We want the density of states near the Fermi level of WMoN2 (Pmc2_1) at 0.35 states/eV per atom, within 0.01 states/eV per atom, and need the biaxial strain in the (100) plane that gets us there. Method: PBEsol, program: the unnamed code. The available settings are limited to -3, -1.5, 0, +1.5 and +3 %, and the answer must be sought among these.

Run 1 at 0 % gives 0.41 states/eV per atom. That is too high, and one run doesn't show which way to go, so we tried +1.5 % next. It gives 0.45 states/eV per atom.

Wrong direction. We switched to -1.5 % on the other side and got 0.37 states/eV per atom. Right direction, not far enough yet. Next is -3 %: 0.35 states/eV per atom. Close enough to 0.35 states/eV per atom, so we're done.